**Which biaxial strain in the (001) plane gives NbMnAlCo (F-43m) the wanted maximum zone-centre phonon frequency without LO shift**

The task was to set the biaxial strain in the (001) plane so that NbMnAlCo (F-43m) had a maximum zone-centre phonon frequency without LO shift of 349.69 cm⁻¹, within 0.90 cm⁻¹. Calculations with PBEsol in VASP answered it. The answer had to come from runs at -1.5, -1, -0.5 and 0 %. Those were the only settings allowed.

The first run was at 0 %. It gave 336.56 cm⁻¹.

The first run had used the setting at one end of the range. Its result was too low. Only settings on one side were left. The next was -1 %. It gave 349.16 cm⁻¹. This lay within the tolerance of the target, so we stopped.